To see where the volume per atom of Ag2PbO2 (C2/c) comes to 18.521 Å³ within 0.007 Å³, I varied the strain along [100] under uniaxial stress and calculated each case with PBE in VASP 6.6.1. Runs are possible only at -3, -2, -1 and 0 %.

At 0 %, the first result was 18.668 Å³. The value so far was too high. Since stretching a crystal usually gives it more volume, I knew which side to go to, and the next run at -1 % gave 18.625 Å³. Following a straight line through the last two results, I expected the target near -3.4 %. So I tried -3 %, the nearest setting, and got 18.526 Å³. Close enough to the target, so I stopped here.